## Screening films with (110) faces by ionisation energy

There are 11 films with (110) faces to choose from. We want one with an ionisation energy of 6.917 eV, give or take 0.100 eV. We calculate one candidate at a time with HSE06@PBE in GPAW 26.7.0. The crystal structures were relaxed with r2SCAN before these calculations. Earlier calculations give the band gap for each candidate. They are listed in the table below.

| candidate | crystal structure | film | band gap (eV) |
|---|---|---|---|
| Cs2SnCl6(110) | Fm-3m | 7.3 Å | 4.325 |
| LiGaSe2(110) | I-42d | 4.2 Å | 3.523 |
| Cs2IBr(110) | P4/mmm | 9.3 Å | 4.501 |
| Li2SiO3(110) | Cmc2_1 | 4.6 Å | 5.801 |
| CaBrCl(110) | P2/m | 14.2 Å | 5.892 |
| LaSO(110) | Cmce | 10.7 Å | 2.893 |
| ZnS(110) | zinc blende | 11.6 Å | 3.530 |
| AgInTe2(110) | I-42d | 9.1 Å | 1.773 |
| BeSiAs2(110) | I-42d | 7.5 Å | 1.161 |
| GaAs(110) | zinc blende | 14.3 Å | 1.370 |
| Pb7SeS6(110) | C2/m | 8.3 Å | 1.767 |

Among films with (110) faces, a larger band gap mostly goes with a higher ionisation energy. This is known from earlier results. It guided my choice.

We start with AgInTe2(110). The result is 5.660 eV. The result is below the target. The next candidate should have a larger band gap. We choose LiGaSe2(110), at 3.523 eV. It gives 6.668 eV. Fitting a straight line to the last two results, we expect the target at a band gap of about 3.955 eV. The best match left is Cs2SnCl6(110), with 4.325 eV. This gives 8.176 eV. A straight line through the last two results puts the target at a band gap of about 3.655 eV. Of the crystals left, ZnS(110) comes closest, at 3.530 eV. It gives 6.872 eV. It meets the target within the tolerance. The search needed four runs to find this crystal.